# A wanted elastic constant C33 sought among crystals of space group R3m that contain phosphorus

Which of 12 crystals of space group R3m that contain phosphorus has an elastic constant C33 of 80 GPa, within 1 GPa, is determined with SevenNet-l3i5 in SevenNet, the elastic constant C33 being calculated for one candidate at a time.

The candidates are listed below together with their formation energy, taken from earlier calculations.

| candidate | formation energy (eV/atom) |
|---|---|
| Ga5As2P3 | −0.3851 |
| GaIn3Sb2P2 | −0.1076 |
| In5As4P | −0.2298 |
| Ga3In2P5 | −0.3095 |
| Ga5SbAs3P | −0.2972 |
| Ga4Sb2AsP | −0.2172 |
| Ga2In3AsP4 | −0.2769 |
| Al4Sb2AsP | −0.3190 |
| Ga4SbAs2P | −0.2844 |
| GaInSbP | −0.1114 |
| In5As2P3 | −0.2277 |
| In4BiAsP2 | −0.1094 |

It is known from earlier results for crystals of space group R3m that contain phosphorus that the elastic constant C33 is mostly lower when the formation energy is higher. The search is directed accordingly.

As the first candidate, Ga4SbAs2P is calculated, and its elastic constant C33 comes out as 105 GPa. The result exceeds the target, and a candidate with a higher formation energy is therefore chosen, namely GaInSbP (−0.1114 eV/atom). It yields 93 GPa. The value lies above the target. The next candidate, GaIn3Sb2P2, has a higher formation energy (−0.1076 eV/atom) and yields 81 GPa. The target is met by this crystal, so no further candidates are examined.